## Setting the mean nearest-neighbour distance of In4SbAs2P (Pm) by variation of strain along [010] under uniaxial stress

For In4SbAs2P (Pm), the strain along [010] under uniaxial stress was sought at which the mean nearest-neighbour distance equalled 2.5931 Å to within 0.0004 Å. The mean nearest-neighbour distance was calculated with LDA using VASP. The calculations were restricted to -3, -2, -1 and 0 %, and no other settings were available.

At 0 %, the initial calculation yielded 2.5988 Å. The current value was too high, and because stretching a crystal usually moves its atoms apart, the search turned to the side this implied. At −1 % the result was 2.5959 Å. Drawing a straight line through the two most recent results gave an estimate of about −2.0 %. At −2 %, the nearest setting available, the value was 2.5930 Å. As this was within the tolerance, the search stopped at that point.